### Finding the biaxial strain in the (010) plane that gives ZrNiGe2 (Pmn2_1) a chosen strain normal to the plane

The aim is a strain normal to the plane of 2.41 % for ZrNiGe2 (Pmn2_1), within 0.20 %, and the setting to vary is the biaxial strain in the (010) plane. Each run is a PBEsol calculation in GPAW. For this question I work with the settings -2, -1, +1 and +2 % only, because those are the ones at which a run can be done.

Starting at -1 %, I find 1.10 %.

The current result is too low. I use the fact that a crystal that is stretched in a plane usually gets thinner across it, so -2 % is the natural next step. It gives 2.31 %. This is close enough to the target of 2.41 %, and the search ends after two runs.